Screening crystals of space group I-42d by Debye temperature

This entry searches 12 crystals of space group I-42d for one with a Debye temperature of 453 K, allowing 10 K. I calculate candidates in turn with PET-OMat-S+D3(BJ), using UPET 0.3.1. Below, the candidates are listed with their mean nearest-neighbour distance, taken from earlier calculations.

<table>
<tr><th>candidate</th><th>mean nearest-neighbour distance (Å)</th></tr>
<tr><td>CdPbAs2</td><td>2.6677</td></tr>
<tr><td>Ti2GaPt2Sb</td><td>2.5741</td></tr>
<tr><td>Zn2TeSe</td><td>2.5057</td></tr>
<tr><td>Cd2SeS</td><td>2.5699</td></tr>
<tr><td>In2GeTe</td><td>2.7058</td></tr>
<tr><td>MgSiP2</td><td>2.3114</td></tr>
<tr><td>Hf2InPt2Sb</td><td>2.7226</td></tr>
<tr><td>LiInS2</td><td>2.4115</td></tr>
<tr><td>GaAuTe2</td><td>2.6729</td></tr>
<tr><td>Cd2TeS</td><td>2.6204</td></tr>
<tr><td>MgPbP2</td><td>2.5465</td></tr>
<tr><td>LiBS2</td><td>2.0387</td></tr>
</table>

For crystals of space group I-42d, those whose mean nearest-neighbour distance is larger have mostly had a Debye temperature that is lower, according to earlier results. That guides which candidate comes next.

I start with CdPbAs2, which gives 153 K.

The value falls short, so I move to MgSiP2, where the mean nearest-neighbour distance is smaller (2.3114 Å). It gives 456 K.

With this, the crystal that meets the target of 453 K is found, and the search ends.